For Mg4TeSe3 (Pm-3m), the aim is a volume per atom of 21.52 Å³, within 0.06 Å³, and the quantity to be varied is the biaxial strain in the (111) plane. The calculations were carried out at the PBEsol level in SIESTA. Calculations are, however, available only at -2, -1, 0, +1 and +2 %, so the answer must be drawn from these settings alone.

The first run, at 0 %, gives 22.16 Å³. Because stretching a crystal usually gives it more volume, a value that is too high indicates which side of the range to explore. The next run, at -1 %, yields 21.85 Å³. On a linear estimate, the target should be met at approximately -2.1 %. The closest setting on offer is -2 %, and there the result is 21.55 Å³. This agrees with the target of 21.52 Å³ to within the tolerance, and the search ends after three runs.